Locating the share of Ca replaced by Ba at which CaS (rock salt) reaches a set mean nearest-neighbour distance

The question for CaS (rock salt) is which share of Ca replaced by Ba gives a mean nearest-neighbour distance of 2.96 Å within 0.02 Å. Runs with PBE in Quantum ESPRESSO 7.5 settle it. The setting can take the values 0, 25, 50, 75 and 100 %, and runs at intermediate settings are not possible.

The search begins at 75 %, which gives 3.15 Å. The first value is too high, and one point gives no direction. The run at 100 % returns 3.22 Å.

A straight line through the last two runs reaches the target at about 7 %. The nearest available setting is 0 %, which gives 2.85 Å. A linear estimate from the last two runs puts the target near 30 %. We run at 25 %, the closest available setting, and obtain 2.97 Å. That meets the target of 2.96 Å within the tolerance. The search ends after four runs.